Among 14 crystals that contain boron, I searched for one with a minimum direct gap within 0.20 eV of 1.38 eV, calculating the candidates one at a time with PBEsol in Quantum ESPRESSO.

The table below lists the formation energy of each candidate, taken from earlier calculations.

```
candidate,formation energy (eV/atom)
B5SbAs2P2 (I-4m2),-0.04
GaInBN3 (Imm2),-0.25
Al2In2BAs5 (Cm),-0.14
Y2GaBN4 (P3m1),-0.69
B2SbP (P-4m2),0.09
AlBBiAs (R3m),0.20
Ta3B3N8 (P-6),-0.70
BSbO4 (P3_121),-1.65
GaInB2N4 (I-4),-0.57
B6Bi (R-3m),0.18
Na2BH4ClO4 (P4/nmm),-1.65
In3BP4 (P-43m),-0.07
Al2BSbAs2 (Imm2),-0.10
Ba2CaB2O6 (R-3m),-2.93
```

I relied on a trend seen in earlier results for crystals that contain boron: where the formation energy is higher, the minimum direct gap mostly falls. The first candidate is B6Bi, and its minimum direct gap comes out as 1.04 eV. That is too low, so I turned next to a crystal with a lower formation energy: B5SbAs2P2, whose formation energy is -0.04 eV/atom. It gives 0.26 eV. The result for B5SbAs2P2 moved away from the target, against the rule of thumb, so the formation energy is not all that counts. I continue the search. Since the result is too low, the next candidate has a lower formation energy. I chose Y2GaBN4 (-0.69 eV/atom), which gives 1.26 eV. I therefore take this crystal as the answer to the search, after three runs in total.